### Searching crystals of four elements for a target band gap

Which of 13 crystals of four elements had a band gap of 6.168 eV, within 0.200 eV? To find out, we calculated the band gap of one candidate at a time, using HSE03 in VASP 6.6.1. Before these calculations, the crystal structures had been relaxed with r2SCAN. Before starting, we collected the known mean atomic mass of each candidate in a table.

```
candidate,structure,mean atomic mass (u)
LuScTa2O8,P2,59
HfInIrRu,F-43m,147
PtRuSiGe,P2_1,99
Mg2ScTaO6,P4/mmm,37
ScZn4AlO7,P6_3/mmc,34
AlGaIn2Sb4,R3m,102
ScAgTeS,I2_12_12_1,78
Sr2MgSi2O7,P-42_1m,31
GaAgTeS,I2_12_12_1,84
GaCuSeS,Pmm2,61
YSc4GaN6,Cm,35
ZnCu2GeTe4,I-4,97
Mg2ZnHgO4,P4/mmm,47
```

We used a trend seen in earlier results for crystals of four elements: those with a higher mean atomic mass mostly had a smaller band gap. This guided which candidate we picked. The first candidate was PtRuSiGe, and its band gap came out as 0.000 eV. Too low. We moved to a crystal with a lower mean atomic mass and chose ScZn4AlO7, at 34 u. Its result was 3.404 eV. Since the value was too low, the next candidate needed a lower mean atomic mass. We took Sr2MgSi2O7 (31 u), which gave 6.044 eV. Since this matched the target of 6.168 eV closely enough, we had found the crystal we wanted.